Calculations with MACE-MPA-0 in MACE are used to find, among 11 crystals of space group R-3c, a crystal whose Debye temperature equals 424.15 K to within 10.00 K. Only one candidate is calculated at a time.

Values of mean nearest-neighbour distance from earlier calculations are given below for all candidates.

```
candidate  mean nearest-neighbour distance (Å)
Zr3C                                     2.297
ZnSiO3                                   1.708
MgCO3                                    1.464
In2S3                                    2.578
ZnCS3                                    1.875
Ni2O3                                    1.935
In2O3                                    2.156
LuScO3                                   2.027
Zr3N                                     2.266
V2O3                                     2.015
NbCu5                                    2.595
```

In earlier results for crystals of space group R-3c, the mean nearest-neighbour distance and the Debye temperature mostly change in opposite directions. This relation, limited to crystals of space group R-3c, served as a guide in the search.

The search is started with V2O3, which gives 552.59 K. Since the value is too high, the search moves to a larger mean nearest-neighbour distance. For Zr3C, with 2.297 Å, 326.91 K is obtained. From a linear estimate, a mean nearest-neighbour distance of about 2.175 Å is expected to give the target. The calculation is therefore performed for In2O3 (2.156 Å), the closest remaining candidate, giving 420.56 K. As this value lies within the tolerance of the target, the search among the crystals was concluded with this candidate.